Pressure and the density of CsPbBr3 (cubic perovskite)

The aim is to find the pressure at which CsPbBr3 (cubic perovskite) has a density of 4.85 g/cm³ within 0.02 g/cm³, using PBE calculations in VASP 6.6.1. Runs are available only at 0, 0.5, 1 and 2 GPa.

The first run, at 0 GPa, gives 4.44 g/cm³. Because pressure raises the density, a value that is too low calls for a move toward 1 GPa. That run gives 4.65 g/cm³. From the last two runs, a straight line places the target at roughly 1.95 GPa, so the nearest available setting, 2 GPa, is run next and gives 4.84 g/cm³. The result matches the target of 4.85 g/cm³ within the tolerance, so the search stops after three runs.

The complete set of runs, in the order they were made, appears in the table below.

\begin{tabular}{lr}
\hline
pressure (GPa) & density (g/cm³) \\
\hline
0 & 4.44 \\
1 & 4.65 \\
2 & 4.84 \\
\hline
\end{tabular}